## Setting the density of ZnCoPdPt (Pmm2) by adjustment of biaxial strain in the (100) plane

The objective is a density of 12.22 g/cm³ for ZnCoPdPt (Pmm2), to within 0.03 g/cm³, by adjusting the biaxial strain in the (100) plane. Each run is a SevenNet-l3i5 calculation in SevenNet 0.13.0. Only the following settings can be evaluated: -2, -1, 0, +1 and +2 %.

At -1 %, the initial run gives 12.53 g/cm³. With the result too high, the next setting is chosen on the side indicated by physics: stretching a crystal usually lowers its density. The run at 0 % returns 12.39 g/cm³. Using a linear estimate from the last two runs, the target lies at about +1.2 %. The nearest available setting, +1 %, gives 12.24 g/cm³. The result agrees with the target of 12.22 g/cm³ within the tolerance, so no further runs are needed.